Target: a volume per atom of 19.3 Å³ for Si3Ge3SnC (Cm), to within 0.1 Å³. Variable: biaxial strain in the (001) plane. Calculations: PBEsol, GPAW. Calculations are available only at -1.5, 0, +1.5 and +3 %.

Starting at +1.5 %, the value obtained is 20.1 Å³. The result is too high. The next setting, 0 %, was taken on the side indicated by the fact that stretching a crystal usually gives it more volume. It gave 19.7 Å³.

By a linear estimate from the two latest runs, the target lies at about -1.5 %. The run is made at -1.5 %, the nearest possible setting, and gives 19.3 Å³. This meets the target within the tolerance. No further runs were made.